This section describes a search among 8 crystals of space group P3_121 for a maximum zone-centre phonon frequency without LO shift of 156.34 cm⁻¹, within a tolerance of 30.00 cm⁻¹. Each candidate was calculated in turn with PBEsol as implemented in GPAW.

From earlier calculations, the volume per atom of each candidate is known. We list these values here.

```
candidate  volume per atom (Å³)
CdTe                     30.049
SiSe2                    24.756
SiS2                     21.067
SnO2                     16.479
Te                       31.711
Se                       23.887
SiO2                     12.861
TiO2                     19.722
```

In earlier results for crystals of space group P3_121, the volume per atom and the maximum zone-centre phonon frequency without LO shift mostly move in opposite directions, so that a larger volume per atom goes with a lower maximum zone-centre phonon frequency without LO shift. We use this to pick candidates. A first calculation for SiO2 gives 1130.75 cm⁻¹. The value lies above the target. A crystal with a larger volume per atom is therefore next: CdTe, whose volume per atom is 30.049 Å³. It gives 170.74 cm⁻¹. The search is complete: this is the crystal being looked for.